We have 11 crystals that contain molybdenum. We want one with a minimum direct gap of 1.2 eV, give or take 0.1 eV. Each candidate is calculated in turn, using PBEsol in Elk. The crystal structures were relaxed beforehand, with PBE+D3(BJ). The table below lists the mean atomic mass of each candidate. These values are already known.

```
candidate,mean atomic mass (u)
MoTeSe (P-3m1),100.8
W3MoS8 (P-6m2),75.3
MoS2 (P6_3/mmc),53.4
WMoSe2S2 (P3m1),83.6
Mo2TeSeS2 (P3m1),77.1
WMoSeS3 (P3m1),75.8
Mo2TeSe2S (P3m1),84.9
MoSeS (P-3m1),69.0
MoSeS (P6_3mc),69.0
Mo2Te3Se (P3m1),108.9
MoSeS (R3m),69.0
```

For crystals that contain molybdenum, past results show a trend. When the mean atomic mass is higher, the minimum direct gap is mostly smaller. We let this guide the search.

Our first calculation is for Mo2TeSe2S. It gives 0.8 eV. To bring the value up, the next candidate has a lower mean atomic mass: MoSeS (P-3m1) (69.0 u). The result is 1.6 eV. From a straight line through the last two results, we expect the target near a mean atomic mass of 77.0 u. Among those left, Mo2TeSeS2 is nearest, with 77.1 u. There we get 0.5 eV. Since the value is too low, a crystal with a lower mean atomic mass is chosen next. This is W3MoS8, with 75.3 u, and it gives 1.5 eV. Since the value exceeds the target, the next candidate should have a higher mean atomic mass. This is WMoSeS3, at 75.8 u, which yields 1.1 eV. So this is the crystal that matches the target of 1.2 eV. The search ends.